### Controlling the minimum direct gap of CaH2CClO3 (C2/m) by biaxial strain in the (001) plane

At what biaxial strain in the (001) plane does the minimum direct gap of CaH2CClO3 (C2/m) reach 3.547 eV within 0.006 eV? Runs with PBEsol in VASP settle this. Calculations are available only at -1.5, -1, -0.5 and 0 %, so the answer must be chosen from these settings.

The search begins at 0 % with a value of 3.623 eV. The value from the first run, made at a limiting setting, exceeds the target. The search therefore continues on the only side left, where −1 % gives 3.564 eV. A straight line through the last two runs reaches the target near −1.29 %. The nearest available setting, −1.5 %, gives 3.536 eV. The search ends without a match. Neighbouring settings −1.5 % and −1 % give results on either side of 3.547 eV, neither within the tolerance. Of the two, −1.5 % comes closest with 3.536 eV. Interpolating linearly between them gives about −1.30 % for the target.

A complete list of the runs, in the order they were made, appears in the table below.

| strain (%) | minimum direct gap (eV) |
|---|---|
| 0 | 3.623 |
| −1 | 3.564 |
| −1.5 | 3.536 |